# Which of the crystals that contain holmium reaches a given volume per atom

Among 12 crystals that contain holmium, the search looks for one with a volume per atom of 22.1 Å³ (within 0.3 Å³). Each candidate is calculated separately with PBE in VASP.

Each candidate's mean atomic mass was available from the start and is listed below.

| candidate | structure | mean atomic mass (u) |
|---|---|---|
| Ho2MnAlCo2 | Amm2 | 88.3 |
| Ho2NiAs2 | P6_3/mmc | 107.7 |
| Ho2Zn9Co6Ge2 | R-3m | 74.6 |
| Ho2NiPt7Si | Amm2 | 162.0 |
| HoAl6Fe6 | Immm | 50.9 |
| Ho4CrAs9 | C2/m | 99.0 |
| Ho5Mn3Ga2 | I2_13 | 112.9 |
| Ho3CdNiS7 | P6_3 | 74.2 |
| Ho4Fe5Si3 | P4mm | 85.3 |
| Ho6InCo2 | Immm | 135.8 |
| Ho14Mn3As12 | R3 | 116.3 |
| Ho2Ni2Sn | P4/mbm | 113.2 |

Within crystals that contain holmium, previous results show a link between the two properties: a higher mean atomic mass mostly means a larger volume per atom. The next candidate is chosen with this in mind.

The search starts with HoAl6Fe6, whose volume per atom turns out to be 14.0 Å³.

The last result is too low, so a crystal with a higher mean atomic mass is next: Ho6InCo2, whose mean atomic mass is 135.8 u. It gives 24.8 Å³.

Drawing a straight line through the last two points gives a mean atomic mass of roughly 114.6 u for the target, and the nearest remaining candidate, Ho2Ni2Sn (113.2 u), yields 19.5 Å³.

By a linear estimate from the last two results, the target corresponds to a mean atomic mass near 124.3 u. The closest remaining candidate is Ho14Mn3As12 (116.3 u), which yields 22.2 Å³.

The search stops here, since this crystal is the one that was looked for.